This memo describes a search among 10 crystals of space group P4/mmm that contain platinum for one with a mean nearest-neighbour distance of 2.691 Å, within 0.010 Å. Candidates are calculated one by one with CHGNet 0.3.0 in the chgnet package.

The mean atomic masses of the candidates are known beforehand and are tabulated below.

<table>
<tr><th>candidate</th><th>mean atomic mass (u)</th></tr>
<tr><td>Al2NiPt</td><td>76.93</td></tr>
<tr><td>CuPt</td><td>129.31</td></tr>
<tr><td>AuPt</td><td>196.03</td></tr>
<tr><td>Be2PtRu</td><td>78.54</td></tr>
<tr><td>MnFePt6</td><td>160.16</td></tr>
<tr><td>PtRh</td><td>149.00</td></tr>
<tr><td>CoPt</td><td>127.01</td></tr>
<tr><td>FeNi9Pt2</td><td>81.19</td></tr>
<tr><td>NiPt</td><td>126.89</td></tr>
<tr><td>FePt3</td><td>160.27</td></tr>
</table>

Previous results for crystals of space group P4/mmm that contain platinum suggest that a higher mean atomic mass is mostly accompanied by a larger mean nearest-neighbour distance. The next candidate is chosen on this basis. The first candidate is Be2PtRu, whose mean nearest-neighbour distance comes out as 2.417 Å. With the result too low, a candidate with a higher mean atomic mass is selected, namely FePt3 at 160.27 u. It yields 2.753 Å. Drawing a straight line through the two most recent results gives a mean atomic mass of roughly 145.19 u. Among those left, PtRh (149.00 u) is nearest and yields 2.763 Å. The value for PtRh departs from the target in the direction opposite to that expected. Factors other than the mean atomic mass are therefore involved. The search is continued. To lower the result, the next crystal has a lower mean atomic mass: NiPt, at 126.89 u. Its calculation gives 2.640 Å. From a straight line through the previous two results, the target should lie at a mean atomic mass of about 136.06 u. The nearest remaining crystal, CuPt at 129.31 u, gives 2.692 Å. This crystal matches the target of 2.691 Å within the tolerance. The search ends after five runs.